# Target minimum optical phonon frequency for Ti (hcp): a scan over biaxial strain in the (10-10) plane

At which biaxial strain in the (10-10) plane does Ti (hcp) have a minimum optical phonon frequency of 35.6 cm⁻¹, to within 4.0 cm⁻¹? We address this with HSE06 calculations in the unnamed code. Calculations could be carried out at -2.4, -1.2, 0 and +1.2 % and at no other settings.

The first run, at 0 %, gives 59.9 cm⁻¹.

This is too high. One run does not show which direction to go, so a second run is made at -1.2 %. It gives 80.0 cm⁻¹.

Fitting a straight line to the last two runs points to about +1.5 %. We take +1.2 % as the nearest option. The result is 35.0 cm⁻¹.

This value meets the target of 35.6 cm⁻¹ within the tolerance. The search is complete.